How to tune the volume per atom of BeCdNCl (P3m1) through the pressure

At which pressure does the volume per atom of BeCdNCl (P3m1) reach 14.986 Å³? We allow a tolerance of 0.200 Å³ and find the answer with WC calculations in SIESTA. To answer this, we work with a short list of settings: 0, 5, 10 and 20 GPa. No other settings can be used for the runs.

As a starting point we choose 0 GPa, and the calculation gives 17.024 Å³. At this point the result is too high. Here a basic fact helps us: pressure lowers the volume per atom. Following it, we choose 5 GPa for the next run and obtain 15.809 Å³. A linear estimate from the last two runs puts the target at about 8.4 GPa. The nearest setting we can use is 10 GPa, which gives 14.962 Å³. This is close enough to the target of 14.986 Å³, so the search ends after three runs.